Finding a crystal with a specified maximum zone-centre phonon frequency without LO shift among crystals of space group C2 that contain tin

The goal is a crystal with a maximum zone-centre phonon frequency without LO shift of 379.2 cm⁻¹, within 30.0 cm⁻¹. The candidates are 13 crystals of space group C2 that contain tin. We compute them one after another with PET-OMat-S in UPET. Known values of the bulk modulus, from earlier calculations, are listed for each candidate in the table.

```
candidate   bulk modulus (GPa)
TiSn3Se2S6               36.99
Si3GeSn2N8              190.13
Sn9Pb                    42.30
In4CuAuSn4               47.90
Si11Sn                   80.63
Zn2Sn2As3P               54.75
Si3Ge5Sn2                58.38
In2CoAuSn6               51.38
Ge3Sn3N8                124.76
In4NiAuSn4               50.65
Si3Ge2SnN8              200.40
In2CuAuSn6               47.53
Ge7SnPb6                 36.53
```

The choice of candidates follows a trend in earlier results for crystals of space group C2 that contain tin. There, a higher bulk modulus mostly comes with a higher maximum zone-centre phonon frequency without LO shift. Our first candidate, Zn2Sn2As3P, yields 304.9 cm⁻¹. The value lies below the target, so we move to a higher bulk modulus. Si3Ge5Sn2 has 58.38 GPa and gives 374.7 cm⁻¹. With this result inside the tolerance, the search identifies this crystal and stops.